Search over biaxial strain in the (001) plane for a target volume per atom in Li2GaRh (F-43m)

For Li2GaRh (F-43m), we look for the biaxial strain in the (001) plane that gives a volume per atom of 13.07 Å³ within 0.01 Å³, using HSE12s calculations in VASP 6.6.1. The setup permits runs at -2.4, -1.2, 0, +1.2 and +2.4 %. No intermediate or further settings enter the calculation.

At +2.4 %, the first calculation yields 13.25 Å³.

The current value is too high. Since stretching a crystal usually gives it more volume, the search moves to +1.2 %, which gives 13.11 Å³.

Not far enough yet. The next run goes on to 0 % and returns 13.05 Å³.

The target of 13.07 Å³ lies between the results for the neighbouring settings 0 % and +1.2 %, but neither result falls within the tolerance. The closest is 0 % with 13.05 Å³. A straight line between the two results reaches the target at about +0.4 %.